### Formation energy screening of crystals that contain tungsten against a target value

Using UPET 0.3.1 with PET-OMat-S+D3(BJ), the formation energy is calculated for candidates from 13 crystals that contain tungsten, one at a time, until one reaches −0.41 eV/atom within 0.02 eV/atom. Earlier calculations give the following values of volume per atom for the candidates.

| candidate | structure | volume per atom (Å³) |
|---|---|---|
| Cu2WSe2S2 | P2 | 21.761 |
| WMoTe4 | P-6m2 | 24.327 |
| WSeS | P3m1 | 18.750 |
| WMoSe2S2 | P-6m2 | 18.633 |
| WMoSe3S | Cm | 19.307 |
| W2SeS3 | P2/m | 18.207 |
| W4Se3S5 | P1 | 18.520 |
| ZrAg2WS4 | P3m1 | 18.489 |
| W2TeSe3 | P2_1/m | 21.301 |
| W4Se3S5 | Cm | 18.445 |
| W4TeSe7 | Cm | 20.619 |
| W2SeS3 | P2_1/m | 18.260 |
| WSe2 | P6_3/mmc | 19.995 |

Among crystals that contain tungsten, a larger volume per atom has mostly gone with a higher formation energy in earlier results. This trend is used to choose which candidate to try.

1. WMoTe4 is taken first, and its formation energy is −0.18 eV/atom.
2. This is too high, so a crystal with a smaller volume per atom comes next: Cu2WSe2S2, whose volume per atom is 21.761 Å³. It gives −0.34 eV/atom.
3. A straight line through the two most recent results gives an estimated volume per atom of 20.638 Å³ for the target. W4TeSe7, whose volume per atom of 20.619 Å³ is the nearest available, gives −0.49 eV/atom.
4. Drawing a straight line through the two latest results gives a volume per atom of about 21.228 Å³. W2TeSe3, with 21.301 Å³, is the nearest of those remaining and gives −0.42 eV/atom.

That matches the target of −0.41 eV/atom to within tolerance, so this crystal is the one sought, found after four runs.